## Choosing among crystals that contain lithium by band gap

We have 10 crystals that contain lithium. We look for one with a band gap of 3.58 eV, within 0.10 eV. Each candidate is calculated separately with PBE, using Quantum ESPRESSO 7.5.

Earlier calculations give the mean nearest-neighbour distance of each candidate. They are listed below.

```
candidate            mean nearest-neighbour distance (Å)
LiNbO3 (C2/m)                                      1.973
RbLiTa2O6 (Amm2)                                   2.023
LiTiS2 (R-3m)                                      2.504
LiCNO (Cm)                                         1.444
LiSbF4 (R-3m)                                      2.197
Li2PbAsN (P4/mmm)                                  2.312
Li2AgSn (Heusler)                                  2.827
LiY3Mg2Pd2 (R-3m)                                  2.874
Li2Cu4BiAsO8 (P4mm)                                1.969
LiNbO3 (Amm2)                                      1.869
```

Among crystals that contain lithium, a larger mean nearest-neighbour distance mostly goes with a smaller band gap. This is known from earlier results, and it guides our choice.

For Li2AgSn, the first candidate, we get 0.00 eV. We are too low. A crystal with a smaller mean nearest-neighbour distance should help. LiNbO3 (C2/m) has 1.973 Å and gives 3.65 eV. This crystal is the one we were looking for.